We want to find the biaxial strain in the (0001) plane at which the volume per atom of WMoS4 (P-6m2) reaches 16.9 Å³, within 0.1 Å³. To answer this, we run calculations with PBE+D3(BJ) in GPAW 26.7.0. The calculations are possible at -3, -1.5, 0, +1.5 and +3 % and at no other setting.

At 0 %, our first run yields 17.3 Å³.

So far the result is too high. We know that stretching a crystal usually gives it more volume. This points to -3 %, which yields 16.5 Å³.

From a linear estimate based on the last two runs, we expect the target near -1.5 %. We run at -1.5 %, the closest available setting, and obtain 16.9 Å³.

The search stops here, with three runs in total, because this value matches 16.9 Å³ closely enough.